We have 8 crystals that contain sulfur and want one whose density of states near the Fermi level is 0.283 states/eV per atom, plus or minus 0.008 states/eV per atom. One candidate at a time, we calculate it with LDA in VASP 6.6.1. We took the structures as relaxed with r2SCAN+rVV10 and then ran the calculations on them.

The mean atomic mass of every candidate is known in advance, so here it is.

```
candidate  structure  mean atomic mass (u)
NbMoS4            Cm                 52.85
Cd2SeS        P4/nmm                 83.96
PtWSe2S2        C2/m                100.16
GeSb2S4         R-3m                 63.48
NbMoSeS3          Pm                 60.67
MoSnSeS3          Pm                 64.97
Ga4Te3S3        C2/m                 75.79
PtMoSeS3          Pm                 77.70
```

The choice is guided by earlier results for crystals that contain sulfur, in which a higher mean atomic mass mostly came with a lower density of states near the Fermi level. The first candidate is Cd2SeS, which gives 0.220 states/eV per atom. Too low. We go to a lower mean atomic mass and take Ga4Te3S3, whose mean atomic mass is 75.79 u. That gives 0.280 states/eV per atom. That meets the target of 0.283 states/eV per atom within the tolerance, so this crystal is the answer. The search took two runs.